This search looks for the biaxial strain in the (100) plane that brings the volume per atom of TaNbAl2O8 (Pnc2) to 9.99 Å³, within 0.02 Å³, using r2SCAN in VASP. Calculations are available at -0.75, 0, +0.75 and +1.5 % and at no other settings.

A first calculation at +0.75 % yields 10.11 Å³. Current result too high, and stretching a crystal usually gives it more volume, so the search moves to 0 %. Result: 10.03 Å³.

Not far enough yet. The next run, further along at -0.75 %, gives 9.94 Å³. No available setting gives 9.99 Å³ within the tolerance. Between the neighbours -0.75 % and 0 % it would be reached at about -0.33 %, judging by a straight line through their results. Closest run: 0 %, 10.03 Å³.